For Cr4AlGaC2 (P-6m2), the in-plane stress depends on the biaxial strain in the (0001) plane. The aim is to find the setting that gives −3.98 GPa within a tolerance of 0.40 GPa, and PBE calculations in GPAW are used for this. Calculations can be carried out at the following settings only: -1, -0.5, +0.5 and +1 %.

A starting value of −1.84 GPa is obtained at −0.5 %. The next setting is fixed by the observation that more stretching needs more tensile stress. As the present value is too high, the run is made at −1 %. It gives −3.78 GPa. This value is accepted, as it lies within the tolerance of the target.